**Selecting from crystals that contain germanium a crystal with a wanted mean nearest-neighbour distance**

Problem: 11 crystals that contain germanium are candidates for a mean nearest-neighbour distance of 2.7020 Å, within 0.0300 Å. We calculate them one by one with optB88-vdW in CP2K 2026.2. The candidates, with their known mean atomic mass:

```
candidate    structure  mean atomic mass (u)
In2GeSnTe5         R3m                 117.7
Ge3Sb4           Fd-3m                 100.7
GeO2            rutile                  34.9
PdIrGe2         P2_1/c                 111.0
Si4Ge3Sn2C3       P3m1                  50.3
GeSiC2             R3m                  31.2
GeS2              Pa-3                  45.6
ZrHfGe2O8         Pmmm                  45.2
NbGe2           P6_222                  79.4
CdGeSn2O4           Cm                  60.8
Sc2GeTe2Se2       Imm2                  82.2
```

Use the trend found earlier for crystals that contain germanium: a higher mean atomic mass mostly means a larger mean nearest-neighbour distance.

Candidate 1 is Ge3Sb4, which gives 2.7781 Å.

To bring the value down, we choose a lower mean atomic mass. NbGe2 has 79.4 u and gives 2.7146 Å.

This is the crystal sought, found after two runs.